For a set of 13 crystals that contain indium, the task is to find one with a longitudinal speed of sound of 5.452 km/s, within 0.100 km/s. Candidates are calculated one by one with PET-MAD-S 1.6 in UPET.

For each candidate, the mean nearest-neighbour distance was already available from earlier calculations:

```json
[
  {"candidate": "In2AsP (P2_1/m)", "mean nearest-neighbour distance (Å)": 2.4590},
  {"candidate": "InPd7 (Fm-3m)", "mean nearest-neighbour distance (Å)": 2.7922},
  {"candidate": "Y2InN3 (Immm)", "mean nearest-neighbour distance (Å)": 2.3864},
  {"candidate": "In3Ag3PbSb (Pm)", "mean nearest-neighbour distance (Å)": 2.8302},
  {"candidate": "AlGa2In3N6 (Cm)", "mean nearest-neighbour distance (Å)": 1.9854},
  {"candidate": "GaIn6Sb7 (R3m)", "mean nearest-neighbour distance (Å)": 2.7919},
  {"candidate": "Al5In2SbAsP5 (Cm)", "mean nearest-neighbour distance (Å)": 2.4207},
  {"candidate": "In5As3P2 (Imm2)", "mean nearest-neighbour distance (Å)": 2.5888},
  {"candidate": "GaIn3Cd2S8 (C2)", "mean nearest-neighbour distance (Å)": 2.3983},
  {"candidate": "Ga2InSbP2 (Imm2)", "mean nearest-neighbour distance (Å)": 2.4455},
  {"candidate": "Ga3In2As2N3 (C2)", "mean nearest-neighbour distance (Å)": 2.1072},
  {"candidate": "In2CS (R-3m)", "mean nearest-neighbour distance (Å)": 2.4834},
  {"candidate": "Al2InAsP2 (Cm)", "mean nearest-neighbour distance (Å)": 2.4102}
]
```

For crystals that contain indium, earlier results show that a larger mean nearest-neighbour distance mostly goes with a lower longitudinal speed of sound, and the choice of candidates followed this trend.

1. Starting with AlGa2In3N6, the calculated longitudinal speed of sound is 6.587 km/s.
2. Because this is too high, we move to a larger mean nearest-neighbour distance and calculate Ga3In2As2N3, whose mean nearest-neighbour distance is 2.1072 Å. This gives 5.419 km/s.

This is within the tolerance, and the search ended after two runs with this crystal.